The question addressed is at which biaxial strain in the (010) plane the strain normal to the plane of TaW2MoSe8 (Pmm2) comes to -0.559 %, within 0.070 %. It is answered with PBE+D3(BJ) calculations in VASP 6.6.1. Calculations can be carried out at -2, -1, +1 and +2 % and at no other settings.

A value of -0.678 % results from the initial run at +2 %. The value obtained so far is too low. Since a crystal that is stretched in a plane usually gets thinner across it, -1 % was run next, and 0.379 % was obtained. Since the target falls between the values at -1 % and +2 %, the next run is made at +1 %, between them. It gives -0.349 %. Neither +1 % nor +2 % gives a result within the tolerance, although the target of -0.559 % lies between them and no setting exists between the two. The best of them is +2 %, at -0.678 %. A straight line between their results meets -0.559 % at about +1.6 %.